For Mg2ZnCdSeS3 (Cm), the biaxial strain in the (001) plane is sought at which the mean nearest-neighbour distance comes to 2.405 Å (within 0.001 Å). Calculations with SevenNet-0+D3(BJ) in SevenNet were used for this. Calculations can be carried out at -2.4, -1.2, 0, +1.2 and +2.4 % only.

The initial run was done at +1.2 % and yields 2.423 Å. The value so far is too high. Since stretching a crystal usually moves its atoms apart, the next run uses 0 %, which gives 2.417 Å.

The linear estimate based on the last two points is about -2.4 %. Since -2.4 % is the nearest setting that can be used, it was run next and yields 2.405 Å. The result is close enough to the target of 2.405 Å, and three runs were needed in total.